Which of 15 crystals of space group I4_1md has a transverse speed of sound of 2.97 km/s, within 0.10 km/s? The transverse speed of sound is calculated with PET-OMat-S in UPET for one candidate at a time.

The candidates and their known mean atomic mass are listed in the table below.

| candidate | mean atomic mass (u) |
|---|---|
| HfVO4 | 49 |
| NbAs | 84 |
| TiWN | 82 |
| Al2TeS2 | 49 |
| TaP | 106 |
| NbN | 53 |
| VGeO4 | 31 |
| NbP | 62 |
| MoSnO4 | 46 |
| ScTaO4 | 48 |
| YRhAs | 89 |
| NbVO4 | 35 |
| TiNbO4 | 34 |
| WP | 107 |
| HfNbCN | 74 |

For crystals of space group I4_1md, earlier results indicate that the mean atomic mass and the transverse speed of sound mostly move in opposite directions: a higher mean atomic mass tends to accompany a smaller value of transverse speed of sound. The choice of candidates follows this. Starting with TiNbO4, the transverse speed of sound is found to be 4.05 km/s. Too high a value calls for a higher mean atomic mass, so HfNbCN (74 u) follows. It gives 3.82 km/s. Because the result is too high, TaP is calculated next. Its mean atomic mass of 106 u is higher, and it yields 3.25 km/s. This result is too high, so the next candidate has a higher mean atomic mass: WP, with 107 u. It gives 2.98 km/s. With this result the search for a crystal matching 2.97 km/s is complete.